# Finding the strain along [100] under uniaxial stress that gives MnFeCo (I4mm) a chosen transverse strain

For MnFeCo (I4mm), the question is which strain along [100] under uniaxial stress gives a transverse strain of 0.765 % within 0.070 %. It is answered with PBEsol calculations, run in VASP 6.6.1. The choice is limited to -2, -1, +1 and +2 %, since these are the only settings at which runs can be made.

The search starts at +2 %, with a result of -0.684 %. It is known that a crystal that is stretched in one direction usually shrinks across it. As the value obtained so far is too low, the search moves to -1 %, and the result there is 0.370 %. A straight line through the last two runs reaches the target at about -2.1 %. The nearest available setting is -2 %, which gives 0.758 %. The target, 0.765 %, is reached within the tolerance, so the search ends.